I ask which of 13 crystals that contain calcium has a volume per atom of 24.43 Å³, within 0.60 Å³, and calculate the volume per atom one candidate at a time with rSCAN in VASP 6.6.1.

I use the known mean atomic mass of the candidates, given below, to guide the search.

```
candidate,structure,mean atomic mass (u)
CaSnS2,R-3m,56
CaF2,fluorite,26
CaTi2PbO6,P4/mmm,44
BaCa3Sb2O,I4mm,74
Ca3SeC,Pm-3m,42
Ba2Ca2BiSbS,I4mm,103
Ca3CS,Pm-3m,33
BaCaMg4As4,P2/m,57
CaGeO3,R-3c,32
CaZrO3,cubic perovskite,36
Ca2ZrSnO6,Fm-3m,39
CaIn2,P6_3/mmc,90
CaGeCO,P3m1,35
```

For crystals that contain calcium, earlier results indicate that the volume per atom is mostly larger where the mean atomic mass is higher. This guides my choice.

The first candidate is BaCa3Sb2O, for which I obtain 28.60 Å³.

Too high. A crystal with a lower mean atomic mass comes next, namely BaCaMg4As4 at 57 u, which gives 25.21 Å³.

Following a straight line through the last two results, the target should lie near a mean atomic mass of 53 u. The closest remaining candidate, CaSnS2 at 56 u, gives 24.12 Å³.

This crystal matches the target of 24.43 Å³ within the tolerance, so it is the one I was looking for. The search took three runs.